Determination of the strain along [11-20] under uniaxial stress at which AgBiS2 (R-3m) attains a target mean nearest-neighbour distance

It was to be determined at which strain along [11-20] under uniaxial stress the mean nearest-neighbour distance of AgBiS2 (R-3m) comes to 2.748 Å within 0.001 Å. Calculations were performed with the chgnet package at the CHGNet 0.3.0+D3(BJ) level. Only the settings 0, +1.2, +2.4 and +3.6 % can be used for the runs.

At +2.4 %, a value of 2.739 Å was obtained in the first run. With the value below the target and only one run available, a second point was required. At +3.6 %, 2.728 Å was obtained.

The last two results, joined by a straight line, place the target at about +1.4 %. At +1.2 %, the nearest setting available, 2.748 Å was obtained. This lies within the tolerance, and the search is ended.